The aim is to find the share of W replaced by Zr at which the distance to the site's neighbours of W3Mo (Cmmm) reaches 2.786 Å, within 0.005 Å. This is determined from PBEsol calculations in VASP. Results can be obtained for 0, 4.17, 8.33 and 16.67 %, and for no setting in between or beyond.

The first run, at 4.17 %, gives 2.755 Å. The value is too low. A single run gives no direction, so a second run follows at 16.67 %, giving 2.826 Å. A linear estimate based on the last two runs gives roughly 9.6 %. The next run uses 8.33 %, nearest to that, and yields 2.784 Å. With this result the target of 2.786 Å is met within the tolerance, after three runs in total.

Runs described in this section are collected below in the order they were carried out.

| share replaced (%) | mean distance to neighbours (Å) |
|---|---|
| 4.17 | 2.755 |
| 16.67 | 2.826 |
| 8.33 | 2.784 |